Which of 12 crystals of three elements has a shear modulus of 85.5 GPa, within 3.0 GPa? The shear modulus is calculated with PET-MAD-S 1.6 in UPET, one candidate at a time.

The following table gives the mean nearest-neighbour distance for every candidate, taken from earlier calculations.

```
candidate          mean nearest-neighbour distance (Å)
Ru3WO8 (P2/m)                                     1.93
GaInSb2 (R-3m)                                    2.92
AlCuRu2 (Heusler)                                 2.56
HfPdGe2 (P4/mmm)                                  2.80
SnPb4Se5 (I4/mmm)                                 3.06
Cu3AsSe4 (Pc)                                     2.38
TiVSi2 (Pmmm)                                     2.56
CuAuSn2 (R3)                                      2.65
Al4CuMo (I4/mmm)                                  2.58
Si5Ge6Sn (P3m1)                                   2.42
TiWC (P3m1)                                       2.11
TaV2N3 (P-6m2)                                    2.11
```

The choice of candidates is guided by a trend seen in earlier results for crystals of three elements, in which a larger mean nearest-neighbour distance is mostly accompanied by a lower shear modulus. Beginning with HfPdGe2, the shear modulus is found to be 37.6 GPa. Since the value is too low, the next candidate should have a smaller mean nearest-neighbour distance. AlCuRu2, with 2.56 Å, gives 83.8 GPa. This is the crystal the search was meant to find, and it took two runs to reach it.